**Finding the biaxial strain in the (001) plane that gives TaNb3C2N2 (I4/mmm) a chosen mean nearest-neighbour distance**

For TaNb3C2N2 (I4/mmm) we are looking for the biaxial strain in the (001) plane that gives a mean nearest-neighbour distance of 2.1979 Å, with a tolerance of 0.0010 Å. The calculations use r2SCAN in VASP. Keep in mind that runs are possible only at -1.5, -1, -0.5 and 0 %, and at no other setting.

At 0 %, our first calculation comes out at 2.2131 Å.

The value so far is too high. We know that stretching a crystal usually moves its atoms apart, so the next setting should be on the side this points to. That is -1 %, and it gives 2.1983 Å. This result is close enough to the target of 2.1979 Å, which ends the search.